Using PET-OMat-S in UPET 0.3.1, we calculate the longitudinal speed of sound of 8 crystals of space group C2/m one by one until one reaches 5.270 km/s, within 0.070 km/s. Previous calculations provide the volume per atom of each candidate. They are listed in the table below.

```
candidate   volume per atom (Å³)
Al3NiPtRu                  13.43
Na2In3AgS6                 21.15
Al4Cu5Ir                   14.04
TiTaV2C4                    9.88
Mg                         22.73
Fe5Ni                      11.57
Co3AuSn4                   18.54
CoNi4                      10.77
```

Earlier data on crystals of space group C2/m show a tendency that helps here. Those with a larger volume per atom mostly have a lower longitudinal speed of sound, and the next candidate is chosen accordingly. The first calculation, for Co3AuSn4, gives a longitudinal speed of sound of 4.035 km/s. The value is too low. A smaller volume per atom should help, so Al3NiPtRu (13.43 Å³) is next. Its result is 5.504 km/s. A straight line through the last two results puts the target at a volume per atom of about 14.24 Å³. Of the candidates left, Al4Cu5Ir comes nearest (14.04 Å³), and it gives 4.689 km/s. After three runs, the search ends without a match. The results so far and the rule that guided the search place the wanted crystal at a volume per atom between 13.43 Å³ and 14.04 Å³, yet none of the untried candidates falls in that range. The closest result was that of Al3NiPtRu, at 5.504 km/s.